### Search over pressure for a target lattice parameter a in Zn2AsI (P-6m2)

The search described below seeks the pressure at which Zn2AsI (P-6m2) has a lattice parameter a of 3.8393 Å, within 0.0020 Å, with every run done with PBEsol in VASP 6.6.1. Runs are available at 0, 0.5, 1 and 2 GPa and at no other settings, which means the setting in question can only be one of these.

At 0 GPa, the first value obtained is 3.8825 Å. It is known that pressure usually shortens the lattice parameters. With the current value too high, this pointed the search toward 0.5 GPa, and the run there gave 3.8708 Å. From a straight line through the last two runs, the target should be reached at about 1.85 GPa. The next run is therefore made at 2 GPa, the nearest setting available, and gives 3.8382 Å. That is close enough to 3.8393 Å to fall within the tolerance, and no further runs were needed.